Finding the share of Zr replaced by Ti at which ZrC (rock salt) reaches a target lattice parameter a

In this exercise, we look for the share of Zr replaced by Ti at which ZrC (rock salt) has a lattice parameter a of 4.34 Å, to within 0.02 Å. The calculations use PBE in VASP 6.6.1. Keep in mind that runs exist for 0, 33.3, 66.7 and 100 % only.

Starting at 66.7 %, we obtain 4.47 Å.

This value is above the target. With only one point, the direction is not yet clear, so we try 33.3 % next and get 4.60 Å.

Going this way made things worse. On the other side, at 100 %, the result is 4.33 Å.

We are within the tolerance now, so the search stops here after three runs.

For exactly 4.34 Å, interpolating between the runs gives a setting of about 97.6 %.